We are looking for a crystal among 9 films that contain magnesium with an electron affinity of 3.637 eV, give or take 0.080 eV. Each candidate is calculated in turn with rSCAN in VASP. All geometries were relaxed with r2SCAN beforehand. We start from the band gap of the candidates, which earlier calculations have already provided.

```json
[
  {"candidate": "Mg3Se2S(11-20)", "crystal structure": "P3m1", "film": "8.3 Å", "band gap (eV)": 3.432},
  {"candidate": "Mg2Si(311)", "crystal structure": "antifluorite", "film": "11.4 Å", "band gap (eV)": 0.157},
  {"candidate": "Mg2Ge(110)", "crystal structure": "antifluorite", "film": "9.0 Å", "band gap (eV)": 0.537},
  {"candidate": "MgSe(110)", "crystal structure": "zinc blende", "film": "10.5 Å", "band gap (eV)": 3.241},
  {"candidate": "MgO(001)", "crystal structure": "rock salt", "film": "10.5 Å", "band gap (eV)": 4.268},
  {"candidate": "MgHf2O5(001)", "crystal structure": "Cmcm", "film": "5.2 Å", "band gap (eV)": 3.788},
  {"candidate": "MgSnAs2(110)", "crystal structure": "I-42d", "film": "10.8 Å", "band gap (eV)": 1.052},
  {"candidate": "Mg5Te3Se2(100)", "crystal structure": "C2/m", "film": "13.7 Å", "band gap (eV)": 1.688},
  {"candidate": "CaMg2Sb2(10-11)", "crystal structure": "P-3m1", "film": "10.6 Å", "band gap (eV)": 1.243}
]
```

Earlier results for films that contain magnesium show that those with a larger band gap mostly have a smaller electron affinity. We use that to pick the next candidate.

The first candidate is Mg2Ge(110), and its electron affinity comes out as 3.477 eV.

That is too low, so we pick a crystal with a smaller band gap next: Mg2Si(311), whose band gap is 0.157 eV. It gives 3.625 eV.

Mg2Si(311) meets the target with 3.625 eV, close enough to 3.637 eV. That took two runs.